Searching among films with (001) faces for a given electron affinity

The task is to find, among 9 films with (001) faces, one whose electron affinity is 4.34 eV within 0.20 eV. Candidates are calculated one by one with r2SCAN, using VASP. Relaxation of the crystal structures had been carried out with PBEsol before the present calculations.

Values of the band gap, known from earlier calculations, are available for all candidates and are gathered below.

```
candidate       crystal structure                    film  band gap (eV)
RuSe2(001)                   Pa-3                   8.9 Å           0.77
Sc2GaN3(001)               I4/mmm                   6.6 Å           1.38
AlN(001)                rock salt                  12.2 Å           3.85
MgO(001)                rock salt                   8.4 Å           4.25
SrS(001)                rock salt                  12.0 Å           2.88
Ge3Sn2O10(001)                  –  7 Å, Sn at the surface           0.60
BaS2(001)                    Cmcm                  15.0 Å           1.15
AgF(001)                rock salt                   7.3 Å           0.36
CaSe(001)               rock salt                  11.8 Å           2.60
```

Within films with (001) faces, earlier results show the electron affinity mostly falling as the band gap rises, so that a larger band gap points to a smaller electron affinity. This guides the selection.

A first calculation, for CaSe(001), yields an electron affinity of 2.41 eV.

Since the value falls short of the target, the search moves to RuSe2(001), whose band gap of 0.77 eV is smaller. Its result is 4.31 eV.

This crystal is the one sought, and the search ends after two runs.